# Control of Fermi velocity in Ti2SiGe (Pmmm) by strain along [001] under uniaxial stress

At which strain along [001] under uniaxial stress does the Fermi velocity of Ti2SiGe (Pmmm) reach 3.81 ×10⁵ m/s, within 0.02 ×10⁵ m/s? This is answered by calculations with PBEsol in GPAW. The setting can take only the values -3, -2, -1 and 0 %, and each run uses one of these.

At 0 %, the starting point, the result is 3.72 ×10⁵ m/s.

An extreme setting was used first, and the value it produced is below the target. Because no setting lies further out, the search proceeds inward to -2 %, which gives 3.99 ×10⁵ m/s.

A straight line through the last two runs reaches the target at about -0.7 %. The nearest available setting is -1 %, which gives 3.81 ×10⁵ m/s.

The result lies within the tolerance of the target value, and the search stops after three runs.